This search looks for the biaxial strain in the (0001) plane that gives WMoTe4 (P-3m1) a volume per atom of 25.755 Å³, within 0.060 Å³. All runs use rev-vdW-DF2 in VASP. Calculations can be done for -1, 0, +1 and +2 % and for no other settings.

At 0 %, the first calculation gives 25.407 Å³. The value so far is too low. It is known that stretching a crystal usually gives it more volume. So the next setting is +1 %. It gives 25.782 Å³. The value is within the tolerance. The target was 25.755 Å³. Runs made: two runs. Exactly 25.755 Å³ corresponds to about +0.93 %, interpolated between runs.